The question is which biaxial strain in the (001) plane gives LiInO (P4/mmm) a minimum optical phonon frequency of 71.8 cm⁻¹, to within 0.5 cm⁻¹, and it is answered by LDA calculations in SIESTA 5.4.2. Here the available settings are 0, +0.5, +1 and +1.5 %, and results exist for no others.

At +0.5 %, the first run gives a value of 77.2 cm⁻¹. This is too high, and with a single run it is not clear which way to go, so a second run is made at +1 %. It gives 72.8 cm⁻¹. We are closer but not yet there, so the next run goes further, to +1.5 %, and gives 70.5 cm⁻¹. The search therefore stops without success. The results for +1 % and +1.5 %, two neighbouring settings, enclose 71.8 cm⁻¹, but neither is within the tolerance. We report +1 % as the closest, with 72.8 cm⁻¹, and note that a straight line between the two results reaches the target at about +1.22 %.